The task is to find the biaxial strain in the (001) plane at which Ca3BN3 (P4/mmm) has a bulk modulus of 93.48 GPa, to within 1.00 GPa. Calculations with PBEsol, performed in Quantum ESPRESSO, provide the answer. Each run must use one of the following settings: -3.6, -2.4, -1.2 and 0 %.

At 0 %, the calculation yields 86.96 GPa.

An extreme setting was tried first. Its result falls short of the target, which leaves settings on one side only. Next: -2.4 %, with 100.84 GPa.

A linear estimate from the last two runs places the target near -1.1 %. We therefore run at -1.2 %, the closest setting available, and obtain 93.94 GPa.

Since this is within the tolerance, the search is complete.